# Matching a target elastic constant C33 among crystals of space group P3m1

Among 12 crystals of space group P3m1, which one reaches an elastic constant C33 of 476.93 GPa, within 20.00 GPa? Calculations with PBEsol in the unnamed code go through them one at a time. Earlier calculations already give the mean nearest-neighbour distance of each candidate:

| candidate | mean nearest-neighbour distance (Å) |
|---|---|
| B2PN | 1.69 |
| TaV2CN2 | 2.09 |
| WSi3C4 | 1.90 |
| Al3Ga2InP6 | 2.38 |
| AlB2Sb2As | 2.23 |
| V2CoNi2Si4 | 2.32 |
| Al5InP6 | 2.38 |
| AlInP2 | 2.41 |
| GaCuAg | 2.60 |
| AlAgS2 | 2.40 |
| MgZnHgTe3 | 2.71 |
| HfMoPC | 2.30 |

Previous results for crystals of space group P3m1 point to a simple pattern. Where the mean nearest-neighbour distance is larger, the elastic constant C33 is mostly lower, and the search follows that.

1. The search opens with AlAgS2, and the result is 196.49 GPa.
2. Too low, so the next pick has a smaller mean nearest-neighbour distance. That is TaV2CN2, at 2.09 Å, and it comes out at 858.11 GPa.
3. Using a linear estimate, a mean nearest-neighbour distance of about 2.27 Å should hit the target. The best match left is HfMoPC, with 2.30 Å, and its result is 513.69 GPa.
4. A straight line through the last two results puts the target at a mean nearest-neighbour distance of about 2.32 Å. Of the crystals left, V2CoNi2Si4 comes nearest, at 2.32 Å, and gives 267.20 GPa.

The results so far, together with the search rule, narrow the wanted mean nearest-neighbour distance to between 2.30 Å and 2.32 Å. Unfortunately, no candidate left to try falls there, so the search ends here. The closest value we saw was 513.69 GPa, for HfMoPC.